The question is which of 10 crystals of two elements has a mean nearest-neighbour distance equal to 2.1868 Å to within 0.0300 Å. Candidates are calculated one after another with HSE06, using the unnamed plane-wave code.

The following table gives the mean atomic mass of every candidate, which is available in advance.

| candidate | mean atomic mass (u) |
|---|---|
| GaIn (Cmmm) | 92.3 |
| GaBi (zinc blende) | 139.4 |
| CdSe (wurtzite) | 95.7 |
| Au3Pt (Cu3Au type) | 196.5 |
| AlAs (Cmcm) | 51.0 |
| ZrO2 (fluorite) | 41.1 |
| TaN (rock salt) | 97.5 |
| InAu (P4/nmm) | 155.9 |
| PtSb (NiAs type) | 158.4 |
| MoP (WC type) | 63.5 |

For crystals of two elements, earlier results indicate that mean atomic mass and mean nearest-neighbour distance mostly rise together: a higher mean atomic mass goes with a larger mean nearest-neighbour distance. This relation is used to select candidates. The search begins with InAu, which gives 2.7932 Å. Above target. Selecting a lower mean atomic mass: AlAs, mean atomic mass 51.0 u, result 2.6216 Å. To lower the result, ZrO2 is chosen, whose mean atomic mass is lower (41.1 u). Its value is 2.1953 Å. The result agrees with the target of 2.1868 Å within the tolerance. This crystal is therefore the one sought, found after three runs.